**The heat capacity at 300 K across crystals that contain silver: finding a match to a target**

Using PBEsol in VASP, we calculate the heat capacity at 300 K of 8 crystals that contain silver one at a time until one comes to 24.0 J/(K·mol of atoms), within 0.1 J/(K·mol of atoms). The table below gives the known mean atomic mass of each candidate.

```
candidate,structure,mean atomic mass (u)
Ni2AgSn,Heusler,85.99
AgPt3,Cu3Au type,173.28
AgIr3,Cu3Au type,171.13
Ag3Sb,Pmm2,111.34
Al3Ag,P4/mmm,47.20
InAgO2,R-3m,63.67
AlCuAg,P3m1,66.13
Y3Ag2Ir,P-3m1,112.45
```

In earlier results for crystals that contain silver, candidates with a higher mean atomic mass have mostly had a higher heat capacity at 300 K, which points the search in a useful direction.

The first candidate is Y3Ag2Ir, with a heat capacity at 300 K of 25.2 J/(K·mol of atoms).

The result lies above the target. We therefore move to Ni2AgSn, with a lower mean atomic mass of 85.99 u, and obtain 25.0 J/(K·mol of atoms).

To bring the value down, we pick InAgO2, whose mean atomic mass of 63.67 u is lower. This yields 20.8 J/(K·mol of atoms).

A straight line through the last two results puts the target at a mean atomic mass of about 80.68 u. Of the candidates left, AlCuAg comes nearest (66.13 u), and it gives 24.6 J/(K·mol of atoms).

There is no match, then. According to both the search rule and the results in hand, the crystal we want ought to have a mean atomic mass somewhere between 63.67 u and 66.13 u. None of the untried candidates lies between those values. Of everything computed, AlCuAg came closest, at 24.6 J/(K·mol of atoms).